The question is which share of Ag replaced by Cu brings the bulk modulus of Ag (fcc) to 167 GPa within 2 GPa. It is answered by runs with PBEsol in the unnamed plane-wave code. Runs are possible only at 0, 25, 62.5, 75 and 100 %.

The search begins at 0 %, which gives 121 GPa. The first run used a setting at one end of the range. Its value was too low. Only settings on one side remain. The next run uses 25 %. It gives 129 GPa. The direction was right, but the step was too small. The next run is at 62.5 % and gives 144 GPa. The value moved the right way but is still short of the target. Going on to 100 % gives 167 GPa. The result is close enough to the target. No further runs are needed.